This part searches for a value of the biaxial strain in the (0001) plane that brings the density of Ge (P6_3/mmc) to 5.76 g/cm³. Results within 0.02 g/cm³ count as a match. The method is LDA, and the program is CP2K 2026.2. Runs are possible only at the following settings: -2.4, -1.2, 0, +1.2 and +2.4 %.

A first run is made at 0 %. It gives 5.53 g/cm³. So far the result is too low. Since stretching a crystal usually lowers its density, the next setting should be −2.4 %. The run with −2.4 % gives 5.76 g/cm³. This value is close enough to 5.76 g/cm³. No further runs are needed.